For AlInB2Sb4 (P-4m2), we search for the biaxial strain in the (110) plane that gives an in-plane stress of 1.049 GPa within 0.200 GPa. The calculations use PBE in the unnamed plane-wave code. The available settings are -2, -1, +1 and +2 %, and no others.

A first calculation at -2 % gives -2.118 GPa.

The value so far is too low. Since more stretching needs more tensile stress, the next run moves to +1 %, which gives 0.927 GPa. This lies within the tolerance of the target, so the search ends.